### Search over the biaxial strain in the (0001) plane for a target volume per atom in LaYAlGaO6 (R3)

We determine the biaxial strain in the (0001) plane at which the volume per atom of LaYAlGaO6 (R3) reaches 10.70 Å³ within 0.04 Å³, using SevenNet-0+D3(BJ) calculations in SevenNet. Calculations are available only at the following settings: -3, -1.5, 0, +1.5 and +3 %.

The first setting, 0 %, yields 11.10 Å³.

The current value is too high. Since stretching a crystal usually gives it more volume, the next run uses -1.5 % and gives 10.89 Å³.

From a straight line through the last two runs, the target lies at about -2.9 %. The run at -3 %, the closest available setting, gives 10.68 Å³.

This meets the target of 10.70 Å³ within tolerance, and the search stops.